The lattice parameter a of GaCuI4 (P2/m) as a function of pressure

The question here is which pressure gives GaCuI4 (P2/m) a lattice parameter a of 6.399 Å, within 0.020 Å, and we settled it with PBE+D3(BJ) calculations in GPAW. Calculations are available only at 0, 1.5, 3, 4.5 and 6 GPa, so the answer is limited to these settings.

Starting at 4.5 GPa, we obtain 6.188 Å.

So far the result is too low. Because pressure usually shortens the lattice parameters, the search continued with 1.5 GPa and obtained 6.391 Å. With this the target of 6.399 Å is met within the tolerance, and the search is complete.